Using rMS-RPBEl in VASP, we look for the biaxial strain in the (110) plane that brings the in-plane stress of Ir (fcc) to −13.641 GPa, within 3.000 GPa. Now, runs can be done at -3, -1.5, +1.5 and +3 %, but not at any other setting.

We start at +1.5 %, which gives 12.000 GPa. What we have so far is too high. Physics helps here: more stretching needs more tensile stress. Following that, the next setting is −1.5 %, and it gives −13.743 GPa. This lands close enough to −13.641 GPa, so we are done after two runs.